The aim is to find which of 10 crystals of space group Pmn2_1 has a maximum zone-centre phonon frequency without LO shift of 162.69 cm⁻¹, within 9.00 cm⁻¹. The maximum zone-centre phonon frequency without LO shift is calculated with PBEsol in GPAW, one candidate at a time.

From earlier calculations, the mean nearest-neighbour distance is known for every candidate. The values are shown below.

| candidate | mean nearest-neighbour distance (Å) |
|---|---|
| AlCuTe2 | 2.548 |
| HgGeSe2 | 2.492 |
| CdPbSe2 | 2.811 |
| In2PN | 2.254 |
| Al2SbAs | 2.509 |
| OsTeSe | 2.504 |
| Rb4PCl | 3.325 |
| FeTeS | 2.332 |
| MgZnSe2 | 2.472 |
| AlTlAsP | 2.469 |

Earlier results for crystals of space group Pmn2_1 indicate that the mean nearest-neighbour distance and the maximum zone-centre phonon frequency without LO shift mostly move in opposite directions. Candidates with a larger mean nearest-neighbour distance are therefore expected to have a lower maximum zone-centre phonon frequency without LO shift.

For the first candidate, AlTlAsP, the calculated maximum zone-centre phonon frequency without LO shift is 407.68 cm⁻¹.

The value exceeds the target. The next choice is Rb4PCl, which has a larger mean nearest-neighbour distance of 3.325 Å, and the calculation gives 170.22 cm⁻¹.

This crystal meets the target of 162.69 cm⁻¹ within the tolerance, and the search ends after two runs.